## Locating a wanted Young's modulus among crystals of four elements

This entry searches 9 crystals of four elements for a Young's modulus of 41.9 GPa within 4.0 GPa, calculating one candidate at a time by SevenNet-l3i5+D3(BJ) in SevenNet. I list the formation energy of each candidate as found in earlier calculations.

```
candidate    structure  formation energy (eV/atom)
Zn3AlGaO6          R3m                       -1.90
ScGaInN3            Pm                       -0.73
LaTaSn2O6         C2/m                       -2.35
Al3InP2O10          P1                       -2.50
Cu2GeSnO6           R3                       -1.14
Mg4Cd3Se3S4        R3m                       -1.04
Bi2Sb2Te5S          Cm                       -0.23
ZnCd3Te2Se2       P3m1                       -0.45
MgZn3CdO5          R3m                       -1.58
```

For crystals of four elements, earlier results show that a lower Young's modulus mostly comes with a higher formation energy. This guides my choice among the candidates. A first calculation, for MgZn3CdO5, gives a Young's modulus of 86.7 GPa. Too high. I therefore pick Mg4Cd3Se3S4, whose formation energy is higher at -1.04 eV/atom, and obtain 38.6 GPa. This crystal meets the target of 41.9 GPa, so the search ends here.